Finding the share of Te replaced by Se that gives MgZnCd2Te4 (I-4) a wanted lattice parameter a

The question here concerns MgZnCd2Te4 (I-4): what share of Te replaced by Se brings its lattice parameter a to 6.033 Å, give or take 0.020 Å? Calculations with PBEsol, carried out in the unnamed code, provide the answer. For this question we are restricted to runs at 0, 25, 50, 75 and 100 %.

Starting at 50 %, we obtain 6.148 Å. So far the value is above the target. To learn which way to go, we make a second run at 100 %, and it returns 5.931 Å.

The linear estimate based on the two most recent runs is about 76 %. Since 75 % is the nearest setting available, we calculate there and find 6.043 Å. This lies within the tolerance of the target, so the search ends here.